Which of 14 crystals of space group P4/mmm that contain chlorine reaches a mean nearest-neighbour distance of 3.02 Å? A deviation of up to 0.02 Å is accepted. The candidates are calculated one after the other, using PET-OMat-S+D3(BJ) in UPET 0.3.1.

Known mean atomic masses of the candidates:

```
candidate   mean atomic mass (u)
CsPbBrCl2                   98.2
CsKSn2Cl6                   62.2
Cs2YAgCl6                   67.5
CsNaPb2Cl6                  78.3
K2NiCl4                     39.8
Rb2ICl                      83.3
K2PtCl4                     59.3
CsRbPb2Cl6                  84.5
K2PdCl4                     46.6
CsCaBrCl2                   64.8
CsKPb2Cl6                   79.9
Li2BrCl                     32.3
Rb2SnPbCl6                  71.0
K2CuCl4                     40.5
```

Earlier results for crystals of space group P4/mmm that contain chlorine show a trend. Those with a higher mean atomic mass mostly have a larger mean nearest-neighbour distance. This guides the choice of candidates.

CsPbBrCl2 is calculated first. It gives 3.09 Å. The value lies above the target. So the next candidate should have a lower mean atomic mass. CsRbPb2Cl6 is chosen, at 84.5 u. Its result is 3.05 Å. A straight line through the last two results puts the target at a mean atomic mass of about 74.2 u. Among those left, Rb2SnPbCl6 comes nearest, at 71.0 u. It gives 3.01 Å. This is the crystal looked for. The search concludes.